# Finding the biaxial strain in the (10-10) plane that gives MgZn2O3 (P3m1) the wanted strain normal to the plane

At which biaxial strain in the (10-10) plane does the strain normal to the plane of MgZn2O3 (P3m1) reach −3.64 %, within 0.40 %? Calculations with rigid-ion Morse in LAMMPS are used to find out. The accessible settings are limited to -3, -1.5, +1.5 and +3 %.

Starting at +1.5 %, the calculation returns −1.85 %.

The value so far is too high. Since a crystal that is stretched in a plane usually gets thinner across it, the next setting is +3 %. It gives −3.64 %.

This is within the tolerance, and the search ends.